# Screening films with (11-20) faces that contain selenium for a chosen ionisation energy

Runs with PBE in CP2K 2026.2 are used to find a crystal with an ionisation energy of 5.716 eV, within 0.050 eV. There are 11 films with (11-20) faces that contain selenium to choose from, and they are calculated one at a time.

The band gap of each candidate is known from earlier calculations. The table lists these values.

| candidate | crystal structure | film | band gap (eV) |
|---|---|---|---|
| ZnSe(11-20) | wurtzite | 10.1 Å | 1.91 |
| NaCr2HgSe4(11-20) | – | 8 Å, Hg at the surface | 0.15 |
| CdHgTeSe(11-20) | – | 9 Å, Te at the surface | 1.19 |
| AgSnSe2(11-20) | R-3m | 8.1 Å | 0.35 |
| Sc2SeC(11-20) | R3m | 7.6 Å | 0.98 |
| InCuSe2(11-20) | R3m | 4.2 Å | 1.16 |
| ZnCdTeSe(11-20) | R3m | 4.3 Å | 2.17 |
| SnPbSeS(11-20) | R3m | 8.5 Å | 1.06 |
| Sn2SeS(11-20) | R-3m | 4.2 Å | 1.31 |
| ZnHgSe2(11-20) | R3m | 4.2 Å | 1.68 |
| Cd2SeS(11-20) | R3m | 4.3 Å | 2.07 |

The choice of candidates is guided by earlier results. For films with (11-20) faces that contain selenium, those with a larger band gap mostly have a higher ionisation energy.

CdHgTeSe(11-20) is calculated first. It gives 5.302 eV. This result is too low. A crystal with a larger band gap is therefore next. This is ZnHgSe2(11-20), with a band gap of 1.68 eV. It gives 5.725 eV. The target of 5.716 eV is reached within the tolerance. This crystal is the answer, found after two runs.